**Screening crystals that contain indium for a target formation energy**

The goal is a formation energy of -1.60 eV/atom, with a tolerance of 0.05 eV/atom. We go through 10 crystals that contain indium one at a time and calculate the formation energy with r2SCAN in VASP 6.6.1. The table below lists the known mean atomic mass for every candidate.

```
candidate,mean atomic mass (u)
Ga2InP3 (Cmc2_1),57.86
YSc5In2N8 (R3m),40.96
InAgPt6 (P4/mmm),174.15
In2CuGeO6 (P-6m2),46.18
Ga3In2P5 (R3m),59.37
Sr2AlInSn2 (P6_3mc),92.41
InAlN2 (Pmn2_1),42.45
In3CuSb2S2 (P-4m2),89.46
ScIn2N3 (P3m1),52.77
ZnIn2SnN4 (Pm),58.72
```

Among crystals that contain indium, a higher mean atomic mass mostly goes with a higher formation energy, according to earlier results. The search uses this to choose among the candidates. We start with InAlN2, which gives -0.83 eV/atom. Too high, so we turn to YSc5In2N8, whose mean atomic mass of 40.96 u is lower. It gives -1.59 eV/atom. This crystal is the one the search looks for, so the search ends here.